# Search over strain along [110] under uniaxial stress for a target volume per atom in Zr3HfO8 (I-42m)

Goal: find the strain along [110] under uniaxial stress at which Zr3HfO8 (I-42m) has a volume per atom of 11.34 Å³ within 0.01 Å³, using PET-MAD-S 1.6 calculations in UPET. Runs are possible only at -2, -1, 0, +1 and +2 %.

The search begins at 0 %, with a result of 11.25 Å³. The value so far is too low. Since stretching a crystal usually gives it more volume, the next run moves to +1 %, which gives 11.29 Å³. By a linear estimate, the target lies at about +2.3 %. Running at the nearest setting, +2 %, yields 11.34 Å³. This falls within the tolerance, so the search for 11.34 Å³ ends with three runs.

Run log, in chronological order:

```json
[
  {"strain (%)": 0, "volume per atom (Å³)": 11.25},
  {"strain (%)": 1, "volume per atom (Å³)": 11.29},
  {"strain (%)": 2, "volume per atom (Å³)": 11.34}
]
```